For ZnHgS2 (R3m), we look for the biaxial strain in the (11-20) plane giving a volume per atom of 23.14 Å³, accepting results within 0.03 Å³. The calculations use PBE in CP2K 2026.2. No intermediate settings are available, as runs are limited to -2.4, -1.6, -0.8 and 0 %.

At -2.4 %, the initial run yields 22.94 Å³. Because stretching a crystal usually gives it more volume and the current value is too low, the workflow selects -0.8 % as the next setting. It returns 23.33 Å³. The last two runs, joined by a straight line, point to about -1.58 %. Running at the nearest available setting, -1.6 %, gives 23.14 Å³. This lies within the tolerance, so the search ends.